Suppose we need VMnB4 (Pmmm) with an in-plane stress of 11.5 GPa, within 1.0 GPa. Which biaxial strain in the (100) plane achieves this? Calculations with MACE-MPA-0 in MACE 0.3.16 will tell. Calculations are available only at the following settings: -2.4, -1.2, +1.2 and +2.4 %.

Starting at −1.2 %, the calculation yields −6.8 GPa. The value so far is too low. Because more stretching needs more tensile stress, the next setting should lie on the side this indicates, so we try +1.2 %. It gives 5.9 GPa. A straight line through the last two runs reaches the target at about +2.3 %. The nearest available setting is +2.4 %, which gives 10.9 GPa. Here the result meets the target within the tolerance, and the search is complete after three runs.

Below, the runs just described are set out in the order they were performed.

| strain (%) | in-plane stress (GPa) |
|---|---|
| −1.2 | −6.8 |
| 1.2 | 5.9 |
| 2.4 | 10.9 |